Target: a substitution energy of 1.249 eV, within 0.200 eV, among 12 silver-doped crystals. Candidates are run one by one with PET-OMat-S in UPET.

For each candidate, the distance to the site's neighbours from earlier calculations is as follows.

```
candidate  crystal structure                                                               defect  mean distance to neighbours (Å)
FeCo               CsCl type                                           Ag-doped, cell of 32 atoms                            2.573
Ta2W2Mo                  R3m                                           Ag-doped, cell of 35 atoms                            2.830
MgSiP2                 I-42d                                           Ag-doped, cell of 40 atoms                            2.518
Zn3CdSO3                  Pm  Ag-doped, +1.5% biaxial strain in the (001) plane, cell of 32 atoms                            2.388
Ta3Au                  Pm-3n                                           Ag-doped, cell of 32 atoms                            2.925
CoNiSi4                 R-3m                                           Ag-doped, cell of 24 atoms                            2.503
Ru2B3               P6_3/mmc                                           Ag-doped, cell of 40 atoms                            2.292
PtRu                    R-3m   Ag-doped, +1% biaxial strain in the (0001) plane, cell of 32 atoms                            2.805
MgZnO2                  P3m1                                           Ag-doped, cell of 36 atoms                            2.264
CaZnF4                  Cmmm                                           Ag-doped, cell of 24 atoms                            2.261
Y2NiPtBi2                R3m                                           Ag-doped, cell of 24 atoms                            2.958
Hg4TeSe3                P3m1                                           Ag-doped, cell of 32 atoms                            2.716
```

Among silver-doped crystals, a larger distance to the site's neighbours has mostly gone with a lower substitution energy in earlier results, and the choice follows this.

1. The search starts with Ag-doped CaZnF4, which gives 8.466 eV.
2. That is too high, so a crystal with a larger distance to the site's neighbours is next: Ag-doped Y2NiPtBi2, at 2.958 Å. It gives 0.686 eV.
3. On a straight line through the last two points, the target lies near a distance to the site's neighbours of 2.908 Å. Ag-doped Ta3Au (2.925 Å) is nearest and yields 1.199 eV.

This is the crystal that was sought, and the search ends.